**Search across point defects in crystals that contain oxygen for a given maximum gap near the Fermi level**

This workflow searches 8 point defects in crystals that contain oxygen for a maximum gap near the Fermi level of 1.10 eV, accepting results within 0.06 eV. Each candidate is calculated in turn with revPBE in SIESTA. For reference, the table below lists the distance to the site's neighbours of every candidate, taken from earlier calculations.

```
candidate  crystal structure                                                               defect  mean distance to neighbours (Å)
TiO2                P4_2/mnm   N-doped, −1.2% biaxial strain in the (001) plane, cell of 24 atoms                             1.99
ScSbO4                   I-4                                                              6.25% F                             2.24
Mn3O4               I4_1/amd                                           Cd-doped, cell of 28 atoms                             2.19
TaNbO5                    Pm                                           Zr-doped, cell of 28 atoms                             2.10
MgZnO2                P4/mmm  Li-doped, −1.5% biaxial strain in the (001) plane, cell of 32 atoms                             2.16
ZrTiPb2O6               P4mm                                                             16.7% Cl                             2.50
MgZn4O5                  R3m                                                             8.33% Ga                             1.94
BaZr2PbO6               Pmm2                                                              8.33% F                             2.26
```

Earlier results for point defects in crystals that contain oxygen show that those with a larger distance to the site's neighbours mostly have a larger maximum gap near the Fermi level, and this guides the choice of the next candidate.

The first candidate is Li-doped MgZnO2, with a calculated maximum gap near the Fermi level of 2.23 eV. The result lies above the target. We therefore move to a smaller distance to the site's neighbours and try MgZn4O5 with 8.33% Ga (1.94 Å), which gives 0.83 eV. From the last two results, a linear estimate places the target at about 1.98 Å in distance to the site's neighbours. Among those left, N-doped TiO2 is nearest, with 1.99 Å, and returns 1.13 eV. With this result inside the tolerance, the crystal sought has been found.